**Search among point defects in crystals that contain cadmium for a target maximum gap near the Fermi level**

To find which of 14 point defects in crystals that contain cadmium has a maximum gap near the Fermi level of 2.6 eV within 0.1 eV, I calculated the candidates one by one with r2SCAN in VASP.

For reference, the candidates and their distance to the site's neighbours, known from earlier calculations, are:

| candidate | crystal structure | defect | mean distance to neighbours (Å) |
|---|---|---|---|
| CdPbTeS | R3m | Bi-doped, cell of 28 atoms | 3.05 |
| Zn3CdHgS5 | R3m | 11.1% Ga | 2.36 |
| Zn3CdSeS3 | R3m | 16.7% Au | 2.48 |
| CsCdF3 | cubic perovskite | Al-doped, cell of 35 atoms | 1.85 |
| CsYCdSe3 | Cmcm | 25% Al | 2.40 |
| Al2CdSe4 | I-4 | Ag-doped, cell of 35 atoms | 2.61 |
| MgCdS2O8 | Amm2 | 6.25% N | 1.58 |
| MgCdS2 | R-3m | Ga-doped, cell of 28 atoms | 2.65 |
| CdCO3 | R-3c | 12.5% B | 1.36 |
| Cd2HgSeS2 | P3m1 | Al-doped, cell of 24 atoms | 2.38 |
| CdAg2SnSeS3 | Cm | Hg-doped, cell of 32 atoms | 2.62 |
| Cd6Se5S | Cm | 10% Cl | 2.80 |
| CdS | wurtzite | Hg-doped, cell of 36 atoms | 2.57 |
| CdGeP2 | I-42d | 12.5% In | 2.57 |

I picked the next candidate using a trend seen in earlier results for point defects in crystals that contain cadmium, where those with a larger distance to the site's neighbours mostly have a smaller maximum gap near the Fermi level. Starting with Zn3CdHgS5 with 11.1% Ga, I obtain 0.7 eV. To raise the result, I turned to MgCdS2O8 with 6.25% N, which has a smaller distance to the site's neighbours of 1.58 Å. Its result is 2.6 eV. With this result, the crystal meets the target value 2.6 eV, and no further candidates were needed.